**Which of the crystals that contain tantalum reaches a target shear modulus**

Among 9 crystals that contain tantalum, we look for one with a shear modulus of 80 GPa, within 6 GPa, calculating each candidate separately with PET-OMat-S in UPET. The formation energy of each candidate is known from earlier calculations and is listed below.

```
candidate           formation energy (eV/atom)
TaN (P-62m)                            -1.1882
Ti3TaC4 (P-43m)                        -0.2156
TaNb3N4 (C2)                           -1.1627
TaW2N3 (I4/mmm)                        -0.3371
Ti2Ta2Si3Ge (Pmm2)                     -0.3610
Hf3TaSi8 (C222)                        -0.4661
TiTaN2 (Imm2)                          -1.3881
TaAl6W (Cmmm)                          -0.2276
TaCo4Ni3Si4 (Pm)                       -0.4189
```

For crystals that contain tantalum, earlier results suggest that the formation energy and the shear modulus tend to move in opposite directions. Candidates with a higher formation energy are therefore expected to have a lower shear modulus.

For Hf3TaSi8, the first candidate, the calculated shear modulus is 100 GPa.

Since the value is too high, we turn to TaW2N3, with a higher formation energy of -0.3371 eV/atom. The result is 82 GPa.

This crystal is the one that was looked for, and the search ends here.